## The biaxial strain in the (0001) plane that gives CdPbI4 (P3m1) a chosen minimum direct gap

The target is a minimum direct gap of 2.127 eV for CdPbI4 (P3m1), within 0.010 eV. The setting to vary is biaxial strain in the (0001) plane. Each run uses PBE+D3(BJ) in VASP. The settings at which a calculation may be performed are restricted to 0, +1.2, +2.4 and +3.6 %.

At 0 %, the first run yields 2.211 eV. The first value was too high. It came from a setting at the end of the range. Every other setting lies on the same side. We try +1.2 % and get 2.125 eV.

The target is met within the tolerance. That ends the search after two runs. Between the runs, the value 2.127 eV is reached at roughly +1.17 %. This comes from interpolation.